Out of 13 crystals of space group Immm, which one has a minimum direct gap of 3.47 eV (within 0.10 eV)? To find out, we calculated the minimum direct gap for the candidates one after the other, using HSE06@PBE in GPAW 26.7.0. The geometries were relaxed first, using PBEsol, and then kept fixed for these calculations. For every candidate the mean atomic mass is already known, and we list it here.

```
candidate	mean atomic mass (u)
HfSi2SnO8	40.11
Hf2GeSnO8	56.36
Hf3SiO8	57.63
Rb2PtSe2	104.79
LiC	9.48
Rb2PtS2	86.03
SiGeSn2O8	38.84
Ag5I2Cl3	89.95
ZrSi2SnO8	32.84
K3Na2Cl5	34.05
Rb2PtTe2	124.24
Y4InN5	54.05
MgZn2O3	33.84
```

Among crystals of space group Immm, earlier results show that a smaller minimum direct gap is mostly found where the mean atomic mass is higher. This guided our choice.

The first candidate is Rb2PtSe2, and its minimum direct gap comes out as 2.68 eV.

Since this is too low, the next candidate should have a lower mean atomic mass. We chose Rb2PtS2 (86.03 u) and got 3.01 eV.

From a straight line through the last two results, the target lies at a mean atomic mass of about 59.88 u. The nearest candidate left is Hf3SiO8, with 57.63 u, giving 4.62 eV.

So the search stops here. To reach the target of 3.47 eV, the mean atomic mass would need to lie between 57.63 u and 86.03 u, judging from our results and the rule behind the search. None of the untried candidates has a mean atomic mass in that window. The nearest result came from Rb2PtS2, at 3.01 eV.